Using the unnamed code with PBE, candidates from 10 crystals of three elements are calculated one by one until one has a volume per atom of 10.88 Å³ within 0.50 Å³. Each candidate's mean atomic mass is known in advance and listed below.

```
candidate	structure	mean atomic mass (u)
RuSi4Ge2	Cmcm	51
ZrNb2B4	Immm	46
AgInTe2	I-42d	119
Ta3AlN4	I4/mmm	78
Al3Ga2As5	I-4m2	60
Zn2SbO3	P6/mmm	50
Zn3SnO3	P-6m2	52
CoBiC	P4/nmm	93
Ni2CuO3	I4/mmm	38
Al3WB2	P4/mmm	48
```

Guiding the choice is a trend from earlier results for crystals of three elements: those with a higher mean atomic mass mostly have a larger volume per atom.

The first candidate is CoBiC, and its volume per atom comes out as 16.50 Å³.

Above target, so the search moves to a lower mean atomic mass: Ta3AlN4 at 78 u gives 10.39 Å³.

That matches the target of 10.88 Å³, so this is the crystal the search was looking for. Total: two runs.